# Which pressure gives the density we want for Ti2AlCu (Cmmm)

For Ti2AlCu (Cmmm) we search for the pressure that gives a density of 5.320 g/cm³ within 0.010 g/cm³. Each run is a PBEsol calculation in VASP. The setup allows runs at 0, 2, 4 and 6 GPa and at nothing in between.

The first run, at 0 GPa, gives 5.239 g/cm³. The current result is too low. It helps to recall that pressure raises the density. Following that, we moved to 4 GPa, with a result of 5.395 g/cm³.

Fitting a straight line to the last two runs gives an estimate of about 2.1 GPa. We take 2 GPa, as close as we can get, and obtain 5.319 g/cm³. This is close enough to the target of 5.320 g/cm³, and the search stops after three runs.